For CdS (zinc blende) I look for the share of Cd replaced by Mg that brings the lattice parameter a to 5.70 Å, give or take 0.01 Å, using HSE06 in the unnamed plane-wave code. I can only run the calculations at 0, 16.7, 66.7, 83.3 and 100 %.

First run at 100 %: 5.66 Å. Result of the first run too low, and that run used the extreme setting at its end of the range. So I can only move one way. 83.3 % gives 5.70 Å. This is close enough to 5.70 Å, and the search ends.